The task is to find the pressure for which the minimum direct gap of Zr2SiGeO8 (R3m) equals 4.627 eV, allowing 0.008 eV. Runs are done with PBE in VASP. Possible settings for the runs: 0, 1.5, 3 and 6 GPa only.

The first calculation, at 0 GPa, comes out at 4.579 eV. A value below the target at the end of the range leaves only one direction open. The run with 1.5 GPa comes next and gives 4.628 eV. Inside the tolerance, so search finished. Total: two runs. For exactly 4.627 eV, interpolation between the runs gives a setting of about 1.47 GPa.